Calculations with GFN1-xTB in tblite are used to find the biaxial strain in its plane at which NbS2 (single layer) has a minimum optical phonon frequency of 167 cm⁻¹, to within 1 cm⁻¹. Calculations are available for 0, +1, +2 and +3 % only.

At +2 %, the first run yields 174 cm⁻¹. With the value too high and only one run available, the direction is unknown. A second run is therefore made at +3 %, giving 167 cm⁻¹. With this, the tolerance is satisfied. In total, two runs were made.